We search 13 crystals of space group Pnma for a minimum direct gap of 2.27 eV within 0.20 eV, running PBE in Quantum ESPRESSO on one candidate after another. These calculations use structures previously relaxed with PBEsol. Below, the table shows the mean atomic mass already available for all candidates.

\begin{tabular}{lr}
\hline
candidate & mean atomic mass (u) \\
\hline
CsPbI3 & 144.2 \\
SrZrO3 & 45.4 \\
ZrO2 & 41.1 \\
CaH2 & 14.0 \\
CdBiS2Cl & 84.2 \\
PbCl2 & 92.7 \\
YAlO3 & 32.8 \\
CdSeO3 & 47.9 \\
BiSbS3 & 85.4 \\
BiSbSe3 & 113.5 \\
BiSbTe3 & 142.7 \\
LiTaO3 & 47.2 \\
In2O3 & 55.5 \\
\hline
\end{tabular}

For crystals of space group Pnma, earlier results link a higher mean atomic mass to a smaller minimum direct gap in most cases, and the search follows this trend. The first calculation, for BiSbTe3, returns a minimum direct gap of 0.42 eV. Below target. Next comes PbCl2, with a lower mean atomic mass (92.7 u), and the result is 4.02 eV. A linear estimate places the target at about 117.0 u in mean atomic mass, so we run BiSbSe3, whose mean atomic mass of 113.5 u is nearest. The result is 0.89 eV. After three runs, the search stops with no hit. The rule that guides it points to a mean atomic mass from 92.7 u to 113.5 u, and the remaining candidates all lie outside that window. BiSbSe3 comes closest, with 0.89 eV.